Sought: a crystal among 11 crystals that contain aluminium whose band gap is 0.85 eV, within 0.10 eV. The band gap is obtained with AM05 in VASP 6.6.1, for one candidate at a time. Prior to these calculations, all structures were relaxed with PBE.

The candidates are listed below together with their known mean atomic mass.

```
candidate,structure,mean atomic mass (u)
LuYAl2O6,P-3m1,41
AlCuS2,Pmn2_1,39
Al2CoPt,P4/mmm,77
Zr6AlSiC4,P-6m2,54
Zr3TiAl3Ga,Pm,59
AlIn4P5,Imm2,64
Al2Ga2InSbAs4,Cm,73
Al7Cu,Cmmm,32
ScAlO3,R3c,24
La2YAl3O9,Cmmm,39
LaAl2GaO6,R3,36
```

The choice was guided by earlier results for crystals that contain aluminium, in which the band gap is mostly smaller where the mean atomic mass is higher.

The search begins with ScAlO3, which gives 4.67 eV. Since the value is too high, a candidate with a higher mean atomic mass is chosen. AlIn4P5 (64 u) gives 0.86 eV. The target 0.85 eV is thereby met, so this crystal was taken as the one looked for.